**Adjustment of pressure to reach a set lattice parameter c for Ba3Ti2TaO9 (P4/mmm)**

Calculations with r2SCAN in VASP 6.6.1 were used to find at which pressure the lattice parameter c of Ba3Ti2TaO9 (P4/mmm) came to 12.15 Å, within 0.01 Å. Calculations could be carried out only at 0, 3, 6 and 9 GPa.

At 6 GPa, the starting point, the result was 12.01 Å.

It was known that pressure usually shortens the lattice parameters. As the value was too low, 3 GPa was chosen next, and it gave 12.08 Å.

A straight line through the last two runs reached the target at about 0.0 GPa. The nearest available setting, 0 GPa, gave 12.16 Å.

This met the tolerance, and the search stopped after three runs.